Among 16 films with (110) faces that contain sulfur, one with an ionisation energy of 4.7 eV, within 0.1 eV, is to be found. Candidates are calculated one by one with r2SCAN in the unnamed code.

Before the search, we gather the mean nearest-neighbour distance of each candidate from earlier calculations into a table.

| candidate | crystal structure | film | mean nearest-neighbour distance (Å) |
|---|---|---|---|
| Pb2SeS(110) | P4mm | 12.3 Å | 2.77 |
| CdS(110) | zinc blende | 18.5 Å | 2.51 |
| Th5Si5S4O16(110) | – | 13 Å, S at the surface | 1.83 |
| Cu2SiS3(110) | Cmc2_1 | 5.4 Å | 2.14 |
| Cd2SeS(110) | P4/mmm | 5.5 Å | 2.68 |
| SnSeS(110) | Imma | 8.1 Å | 2.56 |
| Ga2Ag2TeS3(110) | – | 8 Å, Te at the surface | 2.38 |
| Pb7Se2S5(110) | C2/m | 8.2 Å | 2.74 |
| AgGaS2(110) | – | 8 Å, S at the surface | 2.30 |
| Mg5Zn5Te6S4(110) | – | 11 Å, S at the surface | 2.49 |
| TiS2(110) | Pca2_1 | 12.7 Å | 2.35 |
| ZnS(110) | zinc blende | 3.9 Å | 2.24 |
| SiS2(110) | I-42d | 9.7 Å | 2.08 |
| Li2S(110) | antifluorite | 10.1 Å | 2.41 |
| InAgS2(110) | Pna2_1 | 10.6 Å | 2.43 |
| Sn3TeSe3S2(110) | – | 8 Å, Te at the surface | 2.60 |

Among films with (110) faces that contain sulfur, a larger mean nearest-neighbour distance mostly goes with a lower ionisation energy, according to earlier results. This helps us choose the next candidate. A calculation for TiS2(110) comes first and yields 5.7 eV. Too high. We therefore choose Pb2SeS(110), whose mean nearest-neighbour distance is larger (2.77 Å), and find 4.6 eV. This is the crystal we were looking for, so the search ends after two runs.